The question here is at which biaxial strain in the (001) plane the density of NbCr2Si6 (C222) reaches 5.387 g/cm³, within 0.020 g/cm³. We answer it with PBE calculations in VASP 6.6.1. We were able to run the calculations at -2, -1, 0, +1 and +2 %, and at no other settings.

Starting at +2 %, we obtain 5.059 g/cm³. Because stretching a crystal usually lowers its density, a result that is too low tells us which side of the range to try next. We therefore choose 0 % and obtain 5.216 g/cm³. A straight line through the last two runs reaches the target at about −2.2 %. The nearest available setting is −2 %, which gives 5.378 g/cm³. The search is therefore complete after three runs.